Target minimum direct gap of Sn4TeSe3 (single layer) and the corresponding biaxial strain in its plane

The question is at which biaxial strain in its plane the minimum direct gap of Sn4TeSe3 (single layer) comes to 1.431 eV, within 0.006 eV. It was answered by calculations with r2SCAN using VASP. No settings other than 0, +0.75, +1.5 and +2.25 % can be used in the calculations.

At 0 %, the first calculation yielded 1.390 eV. With the first run placed at the end of the range and its value found to be too low, the settings on one side were excluded. The calculation at +1.5 % followed and gave 1.469 eV.

A linear estimate from the last two runs places the target near +0.78 %. The run was made at +0.75 %, the closest setting available, and gave 1.429 eV. The target is thus reached at +0.75 %, with 1.429 eV.